Among 8 crystals of space group R3m, I searched for one with a Fermi velocity of 2.3 ×10⁵ m/s, to within 0.1 ×10⁵ m/s, calculating candidates one by one with optB88-vdW in VASP 6.6.1. Before these calculations I relaxed the structures with PBE+D3(BJ). The candidates and their mean atomic masses, which are already known:

| candidate | mean atomic mass (u) |
|---|---|
| ReSeS | 99 |
| TiSeS | 53 |
| YZrCl2 | 63 |
| NbSeS | 68 |
| AuSbSeS | 107 |
| GaAuSeS | 94 |
| TaTeSe | 129 |
| AuBiSeS | 129 |

Among crystals of space group R3m, a higher mean atomic mass has mostly gone with a higher Fermi velocity in earlier results, so I let that guide which candidate to try.

Starting with TiSeS, I obtain a Fermi velocity of 1.9 ×10⁵ m/s. Too low, so I move to a higher mean atomic mass and pick YZrCl2 (63 u). The result is 1.0 ×10⁵ m/s. The rule of thumb fails for YZrCl2: the result moved away from the target. Clearly the mean atomic mass is not all that matters. I keep searching. To bring the value up I go to a higher mean atomic mass: ReSeS at 99 u gives 3.4 ×10⁵ m/s. Too high, so I move to a lower mean atomic mass and pick NbSeS (68 u). The result is 2.3 ×10⁵ m/s. So this is the one, found after four runs.